From 8 crystals of three elements, a crystal is to be identified whose minimum direct gap is 2.81 eV, within 0.08 eV. The minimum direct gap is obtained one candidate at a time from SCAN calculations in GPAW 26.7.0. The crystal structures had been relaxed with PBEsol before these calculations.

Already known for all candidates is the mean atomic mass, listed in the table below.

```
candidate  structure  mean atomic mass (u)
GaIn2N3        P-3m1                  56.9
AlCuO2      P6_3/mmc                  30.6
AlAgO2      P6_3/mmc                  41.7
Li8ZrO6          R-3                  16.2
GaIn2P3        I-4m2                  65.4
AlAuO2      P6_3/mmc                  64.0
Zn2TeSe        P-4m2                  84.3
Y2InN3         P-3m1                  55.8
```

The choice is guided by earlier results for crystals of three elements: where the mean atomic mass is higher, the minimum direct gap mostly takes a smaller value.

1. Starting with GaIn2N3, the calculated minimum direct gap is 0.96 eV.
2. Since the value is too low, a candidate with a lower mean atomic mass is chosen, namely AlCuO2 (30.6 u). The calculation gives 2.80 eV.

This lies within the tolerance, and the crystal is accordingly the one sought.